Adjustment of the biaxial strain in the (110) plane to reach a chosen mean nearest-neighbour distance for ZnGeAs2 (I-42d)

This workflow searches for the biaxial strain in the (110) plane that brings the mean nearest-neighbour distance of ZnGeAs2 (I-42d) to 2.4387 Å (tolerance 0.0010 Å). Each run is a PET-MAD-S 1.6 calculation in UPET. No intermediate settings are available, as runs are limited to -1.5, -1, -0.5 and 0 %.

At 0 %, the initial run yields 2.4482 Å.

Because stretching a crystal usually moves its atoms apart and the current value is too high, the workflow selects -1 % as the next setting. It returns 2.4305 Å.

The last two runs, joined by a straight line, point to about -0.54 %. Running at the nearest available setting, -0.5 %, gives 2.4391 Å.

This meets the target of 2.4387 Å within the tolerance, which concludes the search.